The question is which of 11 crystals that contain palladium has a net spin moment per atom of 0.888 μB, within 0.050 μB. The net spin moment per atom is calculated one candidate at a time with PBEsol in Quantum ESPRESSO. The candidates and their densities of states near the Fermi level, known from earlier calculations, are shown in the table below.

| candidate | DOS within 0.2 eV of the Fermi level (states/eV per atom) |
|---|---|
| MnFe3CoPd3 (P-4m2) | 1.0 |
| Fe3PdPt (P4mm) | 0.7 |
| FeCo2Pd5 (Pm) | 0.9 |
| CoNi6Pd (Pmm2) | 1.5 |
| FeNiPdPt (R3m) | 1.0 |
| Ni2PdPt (Cmmm) | 1.6 |
| FeNiPdRh (Pmmm) | 0.8 |
| Ni2Pd (P6_3/mmc) | 1.9 |
| FeNi4Pd2 (C2/m) | 1.2 |
| Fe2PdPt (P3m1) | 1.0 |
| Co3Cu2Pd (P3m1) | 0.8 |

For crystals that contain palladium, earlier results link the density of states near the Fermi level and the net spin moment per atom. Where the density of states near the Fermi level is higher, the net spin moment per atom is mostly smaller. This guides the selection. The first candidate is FeCo2Pd5. Its net spin moment per atom comes out as 1.039 μB. The value is above the target. The next candidate needs a higher density of states near the Fermi level. MnFe3CoPd3 has 1.0 states/eV per atom and gives 1.823 μB. MnFe3CoPd3 does not follow the rule of thumb. Its result lies further from the target, so other factors besides density of states near the Fermi level matter. We are above the target, and a crystal with a higher density of states near the Fermi level comes next: Ni2Pd, at 1.9 states/eV per atom. Its result is 0.564 μB. The target is estimated at a density of states near the Fermi level of about 1.7 states/eV per atom by a straight line through the last two points, and Ni2PdPt, with 1.6 states/eV per atom, is the closest remaining choice. It gives 0.531 μB. The result for Ni2PdPt runs against the rule. Clearly density of states near the Fermi level is not the only factor. As the last result was too low, the search moved to a lower density of states near the Fermi level and took FeNi4Pd2 (1.2 states/eV per atom), giving 0.877 μB. This is the crystal that was looked for. No further candidates need to be checked.